The aim here is to find the biaxial strain in its plane at which TiSnSe4 (single layer) has a film height of 3.096 Å, to within 0.005 Å, using PBEsol in GPAW. The choice is restricted to the settings 0, +0.8, +1.6 and +3.2 %, since runs are possible at these values only.

The first run, at +3.2 %, gives 3.045 Å. With the first run already at an end of the range and its value too low, there was just one direction left to go. Moving that way to +1.6 % gave 3.099 Å. This is close enough to the target of 3.096 Å, within the tolerance, and the search ends after two runs.